Out of 8 crystals with the spinel structure, which one has a volume per atom of 10.12 Å³ within 0.40 Å³? Candidates are calculated one at a time with WC in GPAW to answer this.

Below are the candidates together with their mean atomic mass, which is known already.

```
candidate  mean atomic mass (u)
CaCo2Se4                  67.69
CaCo2O4                   31.71
ZnAl2S4                   35.37
MgAl2S4                   29.50
Mg2GeO4                   26.46
Al2CdS4                   42.09
CaCo2S4                   40.88
CaAl2S4                   31.75
```

Among crystals with the spinel structure, earlier results indicate that a higher mean atomic mass usually goes with a larger volume per atom. That trend is used to guide the search. For the first candidate, MgAl2S4, the calculated volume per atom is 18.74 Å³. As the result lies above the target, the search continues with Mg2GeO4, where the mean atomic mass is lower at 26.46 u, and obtains 10.17 Å³. This crystal fits the requirement, so no further candidates need to be checked.